# Finding the biaxial strain in the (0001) plane at which Ni3SnPbS2 (R-3m) has the desired density

Calculations with r2SCAN, run in the unnamed code, are used to find the biaxial strain in the (0001) plane that gives Ni3SnPbS2 (R-3m) a density of 7.82 g/cm³ within 0.01 g/cm³. Runs may be made at 0, +1, +2 and +3 %. No other settings are possible.

Starting at +3 %, the result is 7.67 g/cm³. It is known that stretching a crystal usually lowers its density. With the current value too low, this points to +2 % as the next setting, which gives 7.75 g/cm³.

From a straight line through the last two points, about +1.1 % is expected to meet the target. The nearest setting is +1 %, and it gives 7.82 g/cm³. Since this is within the tolerance, the search is closed, having taken three runs in total.